We look for the pressure at which Ba2TiSnO6 (Fm-3m) has a lattice parameter a of 8.06 Å, within 0.01 Å, and run r2SCAN+rVV10 calculations in VASP to find it. Runs exist only at the following settings: 0, 3, 6 and 9 GPa.

Starting at 0 GPa, the calculation gives 8.11 Å.

The current value is too high, and pressure usually shortens the lattice parameters. The search therefore continues with 6 GPa, where it finds 8.02 Å.

The last two runs, joined by a straight line, point to about 3.3 GPa. The closest available setting, 3 GPa, gives 8.06 Å.

The target, 8.06 Å, is reached within the tolerance, and the search stops.